Which pressure gives ScGe2SbTe5 (P3m1) a minimum direct gap of 0.29 eV, within 0.01 eV? Calculations with PBE in VASP 6.6.1 will tell us. One thing to keep in mind is that the structures were relaxed beforehand with a different method, rev-vdW-DF2. Our options for the calculation are 0, 0.5, 1 and 2 GPa. Any answer has to be one of these.

First we try 0 GPa, which gives 0.42 eV.

Look at where we started: an end of the range, and the value was already too high. Only one direction is left, so we go to 1 GPa, which gives 0.35 eV.

Put a straight line through the last two results and it crosses the target around 1.86 GPa. The closest setting on offer is 2 GPa, which gives 0.29 eV.

Here the result is inside the tolerance, and the search is done after three runs.